# Finding the biaxial strain in the (0001) plane that gives W2Se3S (P3m1) a chosen minimum direct gap

Here the biaxial strain in the (0001) plane serves as the setting to be tuned. The goal is a minimum direct gap of 1.486 eV for W2Se3S (P3m1), within 0.020 eV, as calculated with LDA in SIESTA. Runs could be carried out at -0.75, 0, +0.75 and +1.5 % and at no other setting.

The search begins at 0 %, which gives 1.385 eV. This value is too low. A single run does not show which way to go, so a second run is made at -0.75 %. It gives 1.493 eV. With this result, the target of 1.486 eV is met within the tolerance. The search is complete.